Calculations with LDA in CP2K determine the biaxial strain in the (0001) plane at which the density of Al2PN (P3m1) comes to 2.860 g/cm³, within 0.004 g/cm³. The accessible settings are limited to -1, -0.5, 0, +0.5 and +1 %.

First run: 0 %, with 2.817 g/cm³. The current value is too low. It is known that stretching a crystal usually lowers its density, so the search moves to −1 % and obtains 2.858 g/cm³. This meets the target within the tolerance, and no further runs are needed.